We want the strain along [001] under uniaxial stress at which Mn6GeSnC2 (P4/mmm) has a density of 7.89 g/cm³. A tolerance of 0.01 g/cm³ is allowed. The runs use SevenNet-0 in SevenNet. Only 0, +1, +2 and +3 % can be used as settings.

We start at 0 %. The result is 7.93 g/cm³. So far the value is too high. Physics helps here: stretching a crystal usually lowers its density. The next run therefore uses +2 % and gives 7.87 g/cm³.

The linear estimate from the last two runs is about +1.3 %. We take +1 %, the closest available setting. The result is 7.90 g/cm³. Close enough. The search stops after three runs.